# Finding a crystal with a required electronic permittivity among crystals of space group I-42d that contain oxygen

This section shows how to search a set of 11 crystals of space group I-42d that contain oxygen for an electronic permittivity of 3.5, within 0.1. The electronic permittivity of each candidate is calculated in turn with PBEsol in VASP 6.6.1. For each candidate, the minimum direct gap is known from earlier calculations and is shown below.

\begin{tabular}{lr}
\hline
candidate & minimum direct gap (eV) \\
\hline
CO2 & 7.99 \\
SiO2 & 5.78 \\
AgBO2 & 1.56 \\
MgZnO2 & 1.93 \\
Mg2TiO4 & 4.30 \\
Zn2SiO4 & 2.80 \\
Mg2GeO4 & 3.28 \\
Mg2SnO4 & 2.05 \\
Mg2SiO4 & 4.70 \\
SnO2 & 2.31 \\
GeO2 & 4.02 \\
\hline
\end{tabular}

For crystals of space group I-42d that contain oxygen, earlier results suggest a simple rule: where the minimum direct gap is larger, the electronic permittivity is mostly lower. We let this rule guide the search.

Our starting candidate is Mg2TiO4, whose electronic permittivity is found to be 3.3. The result lies below the target. We therefore turn to GeO2, which has a smaller minimum direct gap of 4.02 eV, and obtain 2.8. Here the rule of thumb fails: the result for GeO2 is further from the target. The minimum direct gap is a useful guide, but not a complete one. Since the value is too low, the next candidate should have a smaller minimum direct gap. We take MgZnO2 (1.93 eV) and find 3.8. If we draw a straight line through the last two results, we expect the target near a minimum direct gap of 2.56 eV. The closest remaining crystal is Zn2SiO4 (2.80 eV), which yields 3.5. This crystal meets the target within the tolerance, which concludes the search.